**Search for a specified surface energy among films with (001) faces that contain tin**

Among 9 films with (001) faces that contain tin, a crystal with a surface energy of 0.583 J/m² within 0.040 J/m² is sought. The surface energy is obtained for one candidate after another from PBE calculations in CP2K.

For each candidate, the mean nearest-neighbour distance is already known from previous calculations and is listed below.

| candidate | crystal structure | film | mean nearest-neighbour distance (Å) |
|---|---|---|---|
| GeSnO4(001) | P2_1/c | 10.2 Å | 1.89 |
| HfSnO4(001) | P2/c | 5.3 Å | 2.05 |
| InSn2(001) | P2_1 | 9.0 Å | 2.98 |
| SnTe(001) | rock salt | 12.8 Å | 3.00 |
| Ni3Sn4(001) | C2/m | 10.2 Å | 2.60 |
| PtSnS(001) | P2_13 | 6.1 Å | 2.42 |
| SrSnO3(001) | Pnma | 8.7 Å | 2.16 |
| HfSnSe4(001) | I4_1/a | 13.7 Å | 2.67 |
| PtSn4(001) | Ccce | 6.5 Å | 2.69 |

The selection relies on a trend seen in earlier results for films with (001) faces that contain tin: those with a larger mean nearest-neighbour distance mostly have a lower surface energy. A first calculation, for GeSnO4(001), gives 1.236 J/m². To lower the result, the next crystal has a larger mean nearest-neighbour distance: Ni3Sn4(001), at 2.60 Å. Its calculation gives 0.820 J/m². Using a linear estimate from the last two results, the target corresponds to a mean nearest-neighbour distance of about 3.00 Å. SnTe(001) is closest with 3.00 Å, and its calculation yields 0.132 J/m². From a straight line through the previous two results, the target should lie at a mean nearest-neighbour distance of about 2.74 Å. The nearest remaining crystal, PtSn4(001) at 2.69 Å, gives 0.564 J/m². This crystal meets the target of 0.583 J/m² within the tolerance and is the one sought.